## Data for crystals of space group Pmc2_1: locating a given effective electron mass

Among 8 crystals of space group Pmc2_1, one with an effective electron mass of 1.2 mₑ is wanted, to within 0.1 mₑ. The effective electron mass is obtained for each candidate in turn with PBE, using CP2K.

The following table lists the band gap of the candidates, drawn from calculations carried out earlier.

\begin{tabular}{lr}
\hline
candidate & band gap (eV) \\
\hline
NbGaO4 & 2.53 \\
MgCdSn2O6 & 1.26 \\
YNbO4 & 2.85 \\
TaGaO4 & 2.91 \\
LuNbO4 & 2.83 \\
NbVO5 & 1.49 \\
ScNbO4 & 3.06 \\
Al2PN & 0.59 \\
\hline
\end{tabular}

Earlier results for crystals of space group Pmc2_1 show that those with a larger band gap mostly have a larger effective electron mass. This trend, which holds for crystals of space group Pmc2_1, guides the choice of candidates. The search starts with LuNbO4, which gives 3.0 mₑ. This is too high, so the next candidate has a smaller band gap: NbVO5, with 1.49 eV. It gives 1.2 mₑ. This crystal matches the target within the tolerance and is the one sought.